We want to know at which biaxial strain in the (0001) plane the minimum direct gap of Nb2PbO6 (R3) comes to 2.712 eV, give or take 0.008 eV. The calculations were done with PBE in Quantum ESPRESSO 7.5. Keep in mind that we can run it at -1, -0.5, 0, +0.5 and +1 %, and at no other setting.

The first run was at 0 %, with a result of 2.805 eV. That is too high, and from one run alone it isn't clear which way to go, so the second run was at +0.5 %. It gave 2.778 eV. That is an improvement, but not yet enough, so the next setting was +1 %, further in the same direction. It gave 2.711 eV. This result is close enough to 2.712 eV, so no further runs are needed. The search took three runs in total. An interpolation between the runs suggests that exactly 2.712 eV would be reached near +0.993 %.